### Target minimum direct gap of GaB3As2N2 (Pmm2) by varying the pressure

Question: which pressure gives GaB3As2N2 (Pmm2) a minimum direct gap of 1.099 eV, to within 0.030 eV? Runs with VASP 6.6.1 at the LAK level settle it. Relaxation of the structures was done earlier with rev-vdW-DF2. The possible settings are 0, 2, 4 and 8 GPa, and no others.

The first run, at 0 GPa, gives 1.321 eV. With the first run at an extreme setting and its value too high, the search can only continue to one side. 4 GPa gives 0.949 eV. A linear estimate from the last two runs puts the target at about 2.4 GPa, so we run the closest setting, 2 GPa, and get 1.099 eV. That is within tolerance, so no further run is needed. The search took three runs.